To determine at which pressure the lattice parameter c of Li2TaSbO6 (P4/m) comes to 3.906 Å (within 0.003 Å), we performed a series of PBE calculations with VASP 6.6.1. Runs can be carried out only at 0, 3, 6 and 12 GPa, with no intermediate settings.

The first run, at 0 GPa, gives 3.942 Å.

With the current value too high, the choice of the next setting follows from the fact that pressure usually shortens the lattice parameters. Accordingly, 3 GPa is calculated next and yields 3.923 Å.

A straight line through the last two runs reaches the target at about 5.7 GPa. The nearest available setting is 6 GPa, which gives 3.906 Å.

The value is within the tolerance, which ends the search.